I searched 9 crystals of the NiAs type for a maximum zone-centre phonon frequency without LO shift of 132 cm⁻¹, allowing 10 cm⁻¹ either way, calculating one candidate at a time with PET-OMat-S in UPET. Earlier calculations give the bulk modulus for all candidates. I list them below.

| candidate | bulk modulus (GPa) |
|---|---|
| CoAg | 127.11 |
| MoN | 323.84 |
| WN | 382.48 |
| CoCu | 170.33 |
| ZnCo | 138.12 |
| CoBi | 87.97 |
| MoP | 195.61 |
| InAs | 55.04 |
| ScTe | 64.56 |

The choice of candidates follows earlier results for crystals of the NiAs type: there, those whose bulk modulus is higher mostly have a maximum zone-centre phonon frequency without LO shift that is higher as well.

For the first candidate, CoBi, I obtained 197 cm⁻¹. The result was above the target, so the next run was InAs, with its lower bulk modulus of 55.04 GPa. It gave 132 cm⁻¹. This crystal is the one I was looking for, so the search ends here.